**A search among crystals that contain lanthanum for a chosen band gap**

The task is to identify, from 15 crystals that contain lanthanum, a crystal whose band gap equals 5.9 eV within 0.2 eV. I proceed candidate by candidate, calculating the band gap with HSEsol in VASP 6.6.1. Before these calculations, I relaxed the structures with a different method, PBEsol.

I list here the mean atomic mass of the candidates, a quantity already available for all of them.

```
candidate,mean atomic mass (u)
LaP (rock salt),84.9
KLaHf2O6 (Amm2),63.1
LaNbO4 (P2/c),49.3
La2Be3P4 (P-6m2),47.6
LaYN2 (P4/mmm),64.0
KLaTe2 (R-3m),108.3
LaCuSO (P4/nmm),62.6
KLaRu2O6 (P4/mmm),47.6
LaVO3 (cubic perovskite),47.6
La2MgTiO6 (R-3),44.6
KLaZr2O6 (Fm-3m),45.6
La3InO (Pm-3m),109.5
LaScBe2O5 (Cc),31.3
La2Bi (I4/mmm),162.3
KLaZr2O6 (Amm2),45.6
```

To choose among the candidates, I rely on a trend seen in earlier results for crystals that contain lanthanum: where the mean atomic mass is higher, the band gap is mostly smaller.

A first calculation, for KLaTe2, gives 2.1 eV. Too low. The next choice is therefore LaNbO4, with a lower mean atomic mass of 49.3 u. Its result is 4.9 eV. This is too low, so I turned to a crystal with a lower mean atomic mass: LaScBe2O5, whose mean atomic mass is 31.3 u. It gives 5.8 eV. I stop here, since this crystal meets the target of 5.9 eV.